This section describes a search for the pressure that brings the lattice parameter c of Ta3VO10 (Pm) to 7.513 Å, within a tolerance of 0.009 Å. All runs used LDA in VASP. The setting can take only the values 0, 3, 6 and 12 GPa, and no other values were available for the calculations.

At 12 GPa, the first calculation yields 7.378 Å. Our value is too low. We know that pressure usually shortens the lattice parameters, so the next setting to try is 3 GPa, and it yields 7.507 Å. This value is close enough to the target of 7.513 Å, and no further runs are needed.